**Selecting among lead-doped crystals by change in volume per atom**

Calculations with UPET 0.3.1 at the PET-OMAD-S level are applied to 10 lead-doped crystals, one at a time, to find a crystal whose change in volume per atom is 0.5 % within 0.1 %.

Earlier calculations provide the distance to the site's neighbours for every candidate, as summarised below.

\begin{tabular}{lrrr}
\hline
candidate & crystal structure & defect & mean distance to neighbours (Å) \\
\hline
Sr2GaSbO6 & P4/mbm & Pb-doped, cell of 40 atoms & 2.136 \\
NaPd3O4 & Pm-3n & Pb-doped, cell of 32 atoms & 2.417 \\
ZrCo6Ge6 & P6/mmm & Pb-doped, cell of 39 atoms & 2.545 \\
LuInAu2 & Heusler & Pb-doped, cell of 32 atoms & 3.046 \\
Al3Ga2InN6 & Cm & Pb-doped, cell of 24 atoms & 2.153 \\
CuH & wurtzite & Pb-doped, cell of 36 atoms & 2.370 \\
AlAuTe2 & R3m & Pb-doped, cell of 28 atoms & 3.109 \\
Cd6SnSb & P4/mmm & Pb-doped, cell of 32 atoms & 3.173 \\
Zn3Al2Pt3 & Pm & Pb-doped, cell of 32 atoms & 2.945 \\
Li5AlAgSn & R3m & Pb-doped, cell of 32 atoms & 3.091 \\
\hline
\end{tabular}

For lead-doped crystals, earlier results show that the distance to the site's neighbours and the change in volume per atom mostly move in opposite directions, with a larger distance to the site's neighbours usually coinciding with a smaller change in volume per atom, and the search made use of this.

The first calculation, for Pb-doped Zn3Al2Pt3, returns 4.4 %. Because the last value is too high, Pb-doped Cd6SnSb is chosen next for its larger distance to the site's neighbours of 3.173 Å, yielding 0.5 %. This crystal is therefore the one that was sought, and the search ended there.